### Searching crystals of space group P6_3/mmc that contain tellurium for a target mean nearest-neighbour distance

Which of 11 crystals of space group P6_3/mmc that contain tellurium has a mean nearest-neighbour distance of 3.1105 Å, within 0.0100 Å? We calculate the mean nearest-neighbour distance for one candidate at a time, using PET-OMat-S in UPET. Below is the known mean atomic mass for each candidate.

| candidate | mean atomic mass (u) |
|---|---|
| GeTe | 100.11 |
| RbBiTe2 | 137.41 |
| TaPbTe3 | 154.19 |
| NiTe | 93.15 |
| SnTe | 123.16 |
| AlInTe3 | 104.92 |
| CaTaTe3 | 120.77 |
| PbTe | 167.40 |
| NaLiTe2 | 71.28 |
| BaZrTe3 | 122.27 |
| NaAuTe | 115.85 |

The choice was guided by earlier results for crystals of space group P6_3/mmc that contain tellurium. In that group, those with a higher mean atomic mass mostly have a larger mean nearest-neighbour distance. The search begins with CaTaTe3. Its mean nearest-neighbour distance is 2.9717 Å. Since the result is too low, we look for a higher mean atomic mass. RbBiTe2 has 137.41 u. Its result is 3.3198 Å. From the last two results, a straight line suggests a mean atomic mass near 127.40 u. We take SnTe, whose mean atomic mass is 123.16 u. The result is 3.1362 Å. A linear estimate from the last two results gives a mean atomic mass of about 121.17 u. BaZrTe3 is the closest of the remaining candidates, with 122.27 u. It gives 3.1114 Å. It meets the target within the tolerance. The search needed four runs to find this crystal.